**Ge (diamond): adjusting the share of Ge replaced by Sn to reach a given lattice parameter a**

The task is to find the share of Ge replaced by Sn at which Ge (diamond) has a lattice parameter a of 5.9965 Å, to within 0.0400 Å, using calculations with PBE in the unnamed code. Keep in mind that runs are available only at 0, 25, 50, 87.5 and 100 %, so the answer has to be one of these values.

A first run at 87.5 % gives a value of 6.5472 Å. That is above the target, but one point is not enough to know in which direction to move. A second run at 50 % gives 6.2162 Å.

If we draw a straight line through the two most recent results, it meets the target near 25 %. We therefore run at 25 %, the closest setting we can use, and get 5.9952 Å. This lies within the tolerance of the target, so the search ends here.

Taken together, the calculations above make up the following list of runs, given in chronological order.

| share replaced (%) | a (Å) |
|---|---|
| 87.5 | 6.5472 |
| 50 | 6.2162 |
| 25 | 5.9952 |